The goal is the biaxial strain in its plane that brings the band gap of Mo2SeS3 (single layer) to 1.316 eV, within 0.030 eV. We calculate with PW91 in GPAW 26.7.0. A prior relaxation with PBE provides the crystal structures for these calculations. For this question, the data set offers runs at -0.8, 0, +0.8 and +1.6 % and nowhere else.

Starting at 0 %, the calculation gives 1.556 eV. Since the value is too high and one run gives no direction, the next run goes to +0.8 %. It returns 1.377 eV. The result approaches the target but stops short, so we push on to +1.6 % and get 1.206 eV. The search ends without a match. The target of 1.316 eV lies between the results for the neighbouring settings +0.8 % and +1.6 %, yet both miss the tolerance. Of the two, +0.8 % comes closest with 1.377 eV. Linear interpolation puts the target at roughly +1.09 %.